The aim of this part is to find the biaxial strain in the (0001) plane at which the density of BaTiO3 (R3m) reaches 6.348 g/cm³, to within 0.030 g/cm³, using WC calculations in ABINIT 10.8.3. Only the settings -3, -1.5, 0, +1.5 and +3 % were available for the runs.

A first run was made at 0 % and gave 6.039 g/cm³. It is known that stretching a crystal usually lowers its density. As the current value was too low, this pointed towards -3 %, and that run returned 6.339 g/cm³. This is close enough to the target of 6.348 g/cm³, so the search ended after two runs.